Problem: 11 crystals of space group P3m1 are candidates for a band gap of 1.48 eV, within 0.06 eV. We calculate them one by one with PBE in the unnamed plane-wave code.

From earlier calculations, the candidates have the following values of formation energy.

| candidate | formation energy (eV/atom) |
|---|---|
| GaInB2N4 | -0.051 |
| GaBP2 | -0.145 |
| In2AgAu6Pd | -0.082 |
| MgZn2S3 | -1.013 |
| Cd3Sn3Se5S | -0.414 |
| HfWCN | -0.581 |
| Zn2CdHgS4 | -0.577 |
| MgZnSe2 | -0.967 |
| Hf2Si4Ge5C | 0.316 |
| CsAu3PCl | -0.419 |
| MgSiN2 | -0.796 |

Guide: in earlier results for crystals of space group P3m1, the band gap is mostly smaller where the formation energy is higher.

First, GaInB2N4. Its band gap comes out as 0.93 eV. Since the value is too low, Cd3Sn3Se5S follows, its formation energy being lower at -0.414 eV/atom. It yields 0.56 eV. The result for Cd3Sn3Se5S moved away from the target, against the rule of thumb, so formation energy is not all that counts. The search goes on. To bring the value up, we choose a lower formation energy. MgZnSe2 has -0.967 eV/atom and gives 1.56 eV. Too high, so the next pick has a higher formation energy: MgSiN2, -0.796 eV/atom, giving 1.48 eV. Its value matches 1.48 eV within the tolerance, so this is the crystal looked for.